We have 14 crystals that contain gallium and want one with an elastic constant C33 of 99.56 GPa, within 8.00 GPa. The elastic constant C33 is calculated for one candidate at a time, with WC using SIESTA 5.4.2.

The following table shows the formation energy of the candidates, as found in earlier calculations.

```
candidate,structure,formation energy (eV/atom)
Ga2SbAs,P3m1,-0.190
GaAlSb2,P3m1,-0.122
Y2GaN3,I4/mmm,-1.412
CaGaCuP2,I-4m2,-0.528
Sc2GaN3,I4/mmm,-1.659
GaCuSe2,I-42d,-0.410
GaSb,wurtzite,-0.113
Al2GaInSe6,R3,-0.670
GaAgTe2,I-42d,-0.155
AlGaBi2,P3m1,0.088
SrGaCuP2,I-4m2,-0.602
ScGaO3,R-3c,-2.717
Ga3CuP2Te2,P-4m2,-0.237
Ga3CuP2Se2,P-4m2,-0.394
```

For crystals that contain gallium, a higher formation energy has mostly gone together with a lower elastic constant C33 in earlier results. We use this to decide which candidate to try.

First we calculate Sc2GaN3 and obtain 361.11 GPa. This is too high, so a crystal with a higher formation energy comes next: GaSb, with -0.113 eV/atom. It gives 106.95 GPa. That is close enough to 99.56 GPa, and the search ends with this crystal.